We want to know the strain along [001] under uniaxial stress at which BeSiN2 (I-42d) has a minimum direct gap of 5.133 eV, to within 0.010 eV. The runs below were done with mBJ in VASP 6.6.1. The crystal structures were relaxed beforehand with a different method, PBEsol. Keep in mind that runs exist for -1.6, -0.8, 0, +0.8 and +1.6 % only.

The search begins with a run at 0 %. The result is 5.103 eV. This value is too low. With only one run we cannot tell in which direction to move, so we try −1.6 % next and get 4.927 eV.

The last step went the wrong way, so the next run is at +1.6 %, on the other side. It gives 5.173 eV. A straight line through the last two runs reaches the target at about +1.08 %. The nearest setting available is +0.8 %, which gives 5.138 eV. The result lies within the tolerance, and no further runs are needed.